**VCrO4 (P-42_1m): reaching a target maximum atomic spin moment by varying the biaxial strain in the (100) plane**

The question here is at which biaxial strain in the (100) plane the maximum atomic spin moment of VCrO4 (P-42_1m) comes to 2.385 μB, to within 0.005 μB. Calculations with PBE in VASP are used to find it. Calculations can be run only at the settings -2.4, -1.2, 0, +1.2 and +2.4 %.

The first run, at 0 %, gives 2.422 μB. That lies above the target. To see which direction helps, we add a run at +1.2 %, and obtain 2.440 μB. If we draw a straight line through the last two results, it meets the target near −2.5 %. We therefore run at −2.4 %, the closest available setting, and obtain 2.376 μB. Since the target falls between the values at −2.4 % and 0 %, the next run is at −1.2 %, between these two settings. We obtain 2.401 μB. At this point the search stops. The results for −2.4 % and −1.2 %, two adjacent settings, enclose the target of 2.385 μB, but neither is within the tolerance, and no setting lies between them. Of the two, −2.4 % comes closest with 2.376 μB. Interpolating linearly, one would expect the target near −2.0 %.